For Mg2In2HgPb (Pm), we want a density of 8.00 g/cm³ (within 0.01 g/cm³) and ask which biaxial strain in the (010) plane gives it. Calculations with PBEsol in VASP 6.6.1 were used to find out. Only the settings -3, -2, -1 and 0 % were possible for the runs.

The first run, at 0 %, gives 7.91 g/cm³. So far the value is too low. We know that stretching a crystal usually lowers its density, so the next step was -1 %, which gave 8.00 g/cm³. That is within the tolerance, so the search stops here.